Goal: a formation energy of -0.0744 eV/atom ± 0.0090 eV/atom for AlGaIn2Sb4 (Cm), by varying the share of Sb replaced by As. Calculations: PBEsol, Quantum ESPRESSO 7.5. The available settings are 0, 25, 50, 75 and 100 %, and no others.

The run at 25 % comes out at -0.1205 eV/atom. Too low, but which way to go is not yet known. At 0 %: -0.0793 eV/atom. The result is close enough to -0.0744 eV/atom, so the search is complete after two runs.